From a set of 11 crystals of space group Cmcm that contain oxygen, a crystal with a minimum direct gap of 1.405 eV, within 0.200 eV, is to be found. For this, LDA calculations in GPAW 26.7.0 are carried out on one candidate after another. All calculations used structures that had previously been relaxed with PBEsol.

The table below gives the known mean atomic mass of every candidate.

```
candidate  mean atomic mass (u)
NaIO2F2                      37
Na2SO4                       20
CdSO4                        35
KCuO2                        34
KAuO2                        67
Na2TeO4                      34
MgSO4                        20
MgSeO4                       28
CaSO4                        23
KAgO2                        45
Na2SeO4                      27
```

Earlier results for crystals of space group Cmcm that contain oxygen show that those with a higher mean atomic mass mostly have a smaller minimum direct gap. This guides the choice of candidates.

The first candidate is Na2SO4, with a calculated minimum direct gap of 5.140 eV. Because the result lies above the target, the choice falls on a crystal with a higher mean atomic mass, namely KAgO2 (45 u). The calculated value is 1.315 eV. This crystal is therefore the one sought, and the search ends here.